Which of 11 crystals of space group Pm that contain nitrogen has a longitudinal speed of sound of 5.189 km/s, within 0.200 km/s? We calculate the longitudinal speed of sound for one candidate at a time, with MACE-MPA-0 in MACE 0.3.16.

Earlier calculations give the following volume per atom for the candidates:

```
candidate     volume per atom (Å³)
Y3Sc4InN8                    12.94
Si5SnN8                      11.50
Ti2Nb2CN                     13.26
YGaIn2N4                     15.48
In6As4PN                     26.34
Ti2Ta2CN                     13.16
Sc2GaAsN4                    13.58
ZrHfTi2Mo2N6                 10.72
Ti2V2CN                      11.79
Hf2GeN4                      14.96
YScAl2N4                     13.12
```

Among crystals of space group Pm that contain nitrogen, a larger volume per atom has mostly gone with a lower longitudinal speed of sound in earlier results, and the choice follows this.

ZrHfTi2Mo2N6 comes first and gives 6.739 km/s. Since the value is too high, we pick Hf2GeN4, whose volume per atom is larger at 14.96 Å³. The result is 4.287 km/s. A linear estimate from the last two results places the target near a volume per atom of 13.40 Å³. The closest remaining candidate is Ti2Nb2CN, at 13.26 Å³, which gives 7.235 km/s. A straight line through the last two results meets the target at a volume per atom of about 14.44 Å³, so we calculate Sc2GaAsN4, the nearest remaining at 13.58 Å³, and get 5.207 km/s. This crystal is therefore the one looked for. Search complete after four runs.